Locating a chosen effective hole mass among crystals of space group P3m1 that contain selenium

We screen 10 crystals of space group P3m1 that contain selenium for an effective hole mass of 0.236 mₑ, with a tolerance of 0.010 mₑ. Each calculation uses AM05 in SIESTA and treats a single candidate.

Earlier calculations give the minimum direct gap of each candidate, as listed below.

| candidate | minimum direct gap (eV) |
|---|---|
| MgZn3Te2Se2 | 0.8 |
| InSbSe2 | 0.7 |
| Zn6Se5S | 1.6 |
| MgCd3Te2Se2 | 0.6 |
| BeCd3Te2Se2 | 0.6 |
| ZnHgPbSe3 | 1.1 |
| ZnCdPbSe3 | 1.5 |
| NaAsTeSe | 0.7 |
| NaBiTeSe | 0.9 |
| MgZnSe2 | 1.7 |

Among crystals of space group P3m1 that contain selenium, those with a larger minimum direct gap mostly have a larger effective hole mass, according to earlier results. The search uses this trend.

Our first candidate, Zn6Se5S, yields 0.320 mₑ. The result is too high. We therefore pick a crystal with a smaller minimum direct gap: ZnHgPbSe3, at 1.1 eV. It gives 0.587 mₑ. Against the rule of thumb, ZnHgPbSe3 increases the distance to the target. The minimum direct gap is thus not all that counts. Since the value is above the target, we try MgCd3Te2Se2, with a smaller minimum direct gap of 0.6 eV. This gives 0.246 mₑ. The search is complete after three runs, as this crystal meets the target within the tolerance.